This page records a search for the strain along [0001] under uniaxial stress at which the band gap of Si3Ge3N8 (P-6) comes to 2.916 eV, with a tolerance of 0.020 eV. All runs use PBEsol in GPAW 26.7.0. We can run calculations at 0, +1, +2 and +3 % and at no other settings.

At +1 %, the first value obtained is 3.160 eV. That is too high, and a single run does not show which way to go, so a second run is made at +3 %. It gives 2.909 eV. This meets the target of 2.916 eV within the tolerance, so no further runs are needed.